Screening crystals of space group Pm for a target mean nearest-neighbour distance

Among 9 crystals of space group Pm, we look for one whose mean nearest-neighbour distance lies within 0.0200 Å of 1.8228 Å. The calculations use the unnamed code at the r2SCAN level, one candidate at a time. The table below gives the known mean atomic mass of every candidate.

<table>
<tr><th>candidate</th><th>mean atomic mass (u)</th></tr>
<tr><td>Zr3HfSi3Ge</td><td>76.1</td></tr>
<tr><td>Ag5PS4ICl</td><td>71.7</td></tr>
<tr><td>HfSiGe2O8</td><td>40.0</td></tr>
<tr><td>HfSiSn2O8</td><td>47.7</td></tr>
<tr><td>Li4MnFe3As4O16</td><td>28.8</td></tr>
<tr><td>Co3PtSi3Ge</td><td>66.1</td></tr>
<tr><td>ZnSnN2</td><td>53.0</td></tr>
<tr><td>CoPdSiGe</td><td>66.5</td></tr>
<tr><td>Ta2NbVO10</td><td>47.6</td></tr>
</table>

The search draws on a trend seen in earlier results for crystals of space group Pm, where a higher mean atomic mass mostly comes with a larger mean nearest-neighbour distance. First, Ag5PS4ICl is calculated, giving 2.3648 Å. Too high. The next choice is HfSiGe2O8, whose mean atomic mass of 40.0 u is lower, and it yields 1.8646 Å. The result lies above the target. We therefore move to a lower mean atomic mass and try Li4MnFe3As4O16 (28.8 u), which gives 1.8058 Å. This crystal meets the target of 1.8228 Å, which concludes the search after three runs.